An ionisation energy of 4.29 eV, within 0.04 eV, is sought among 9 films that contain indium. For this purpose, the candidates are calculated individually with GPAW at the WC level. Structural relaxation was carried out with PBEsol before the calculations reported here. For each candidate, the band gap has been obtained in earlier calculations. These values are collected in the table below.

```
candidate      crystal structure                     film  band gap (eV)
InTlS2(11-20)               R-3m                    7.7 Å            0.9
InP(110)             zinc blende                   10.4 Å            1.0
GaInS2(100)               Pmn2_1                    7.5 Å            1.4
InSb(10-10)             wurtzite                   15.9 Å            0.4
InCu3O2(0001)               R-3m                   13.0 Å            0.3
GaIn2P3(010)                Imm2                   12.1 Å            1.1
AlGaInP3(010)                 Cm                    7.9 Å            1.3
GaInN2(010)                    –  12 Å, In at the surface            0.6
Ga2InP3(010)                Imm2                   17.7 Å            0.8
```

For films that contain indium, a larger band gap has been found in earlier results to go mostly with a higher ionisation energy, and the selection was guided accordingly. The first candidate is Ga2InP3(010), for which an ionisation energy of 5.26 eV is obtained. As the value exceeds the target, a candidate with a smaller band gap is chosen, namely InCu3O2(0001) (0.3 eV), which yields 4.29 eV. This crystal is thus the one sought, and no further candidates were calculated. In total, two runs were made.